# Picking a crystal by its band gap from films that contain zinc

Using HSE06 in VASP 6.6.1, I calculate the band gap of 11 films that contain zinc one by one until one comes to 4.9 eV, within 0.1 eV. Earlier calculations give the mean nearest-neighbour distance for each candidate, as listed here.

```
candidate          crystal structure   film  mean nearest-neighbour distance (Å)
ZnAlSbTe(11-20)                  R3m  8.7 Å                               2.6273
MgZnSe2(110)                   I-42d  6.2 Å                               2.4359
KZnP(11-20)                 P6_3/mmc  6.1 Å                               2.5678
ZnInAgTe3(010)                    Cm  6.7 Å                               2.6710
ZnAlAsSe(11-20)                  R3m  8.0 Å                               2.4101
MgZn3Cd2S6(10-10)               P31m  5.9 Å                               2.3321
Ta2ZnO6(100)                P4_2/mnm  7.1 Å                               1.8923
SrZn2P2(11-20)                 P-3m1  6.1 Å                               2.5182
ZnHgS2(11-20)                    R3m  5.9 Å                               2.3378
SrZnAsF(100)                  P4/nmm  8.1 Å                               2.4381
CdZnS2(110)                    I-42d  4.0 Å                               2.3137
```

I choose the candidates using a trend from earlier results: among films that contain zinc, the band gap is mostly smaller where the mean nearest-neighbour distance is larger. The first candidate is MgZnSe2(110), and its band gap comes out as 3.3 eV. This is too low, so I take a crystal with a smaller mean nearest-neighbour distance next: MgZn3Cd2S6(10-10), whose mean nearest-neighbour distance is 2.3321 Å. It gives 3.6 eV. Too low. The next candidate should have a smaller mean nearest-neighbour distance, so I pick Ta2ZnO6(100) (1.8923 Å), which gives 4.8 eV. It matches the target of 4.9 eV within the tolerance, so this is the crystal I was looking for.